# Which biaxial strain in the (010) plane gives TaVO5 (Pmn2_1) the band gap we want?

At which biaxial strain in the (010) plane does the band gap of TaVO5 (Pmn2_1) reach 1.801 eV, within 0.008 eV? We answer this with PBE calculations in the unnamed code. The available runs cover -0.8, 0, +0.8 and +1.6 %, and no other settings.

At +0.8 %, the first calculation gives 1.662 eV. Too low so far. Since one run says nothing about the direction, we add a run at +1.6 %. It gives 1.641 eV. The last step went the wrong way, so the next run is on the other side, at -0.8 %. It gives 1.796 eV. This is within the tolerance, so the search ends here.